### Searching crystals of space group I-42m for a target minimum direct gap

Among 9 crystals of space group I-42m, we look for a minimum direct gap of 3.74 eV within 0.05 eV, computing each candidate with LDA in GPAW.

The following table gives the formation energy of the candidates, as obtained in earlier calculations.

| candidate | formation energy (eV/atom) |
|---|---|
| Mg2GaAgS4 | −1.05 |
| BaCaTi2O6 | −3.46 |
| Ga3InP4 | −0.34 |
| Al4GeSb2Se | −0.22 |
| LaLuAl2O6 | −3.63 |
| Mg2AlAgSe4 | −0.91 |
| ZnCu2SiSe4 | −0.38 |
| Rb2GaInSe4 | −0.93 |
| Ga4As3P | −0.33 |

Among crystals of space group I-42m, a higher formation energy has mostly gone together with a smaller minimum direct gap in earlier results, and the search makes use of this.

We begin with Rb2GaInSe4 and find 1.92 eV. Too low. Next comes BaCaTi2O6, with a lower formation energy of −3.46 eV/atom. We obtain 2.02 eV. This is too low, so we take a crystal with a lower formation energy next: LaLuAl2O6, whose formation energy is −3.63 eV/atom. It gives 3.77 eV. With its value inside the tolerance around the target of 3.74 eV, this crystal completes the search after three runs.